# Finding the strain along [001] under uniaxial stress that gives Li2O (antifluorite) its wanted minimum optical phonon frequency

This search asks at which strain along [001] under uniaxial stress Li2O (antifluorite) reaches a minimum optical phonon frequency of 442.93 cm⁻¹, within 2.00 cm⁻¹. The unnamed code with r2SCAN+D4 supplies the values. Only the settings 0, +1.5, +3 and +4.5 % are available for a run, and the search stays within them.

A first run at 0 % returns 465.96 cm⁻¹. The search starts at the end of the available range, but the value there is too high. As a result, every remaining candidate lies on one side, and +3 % comes next. It yields 443.05 cm⁻¹. This meets the target of 442.93 cm⁻¹ within the tolerance, after two runs in total.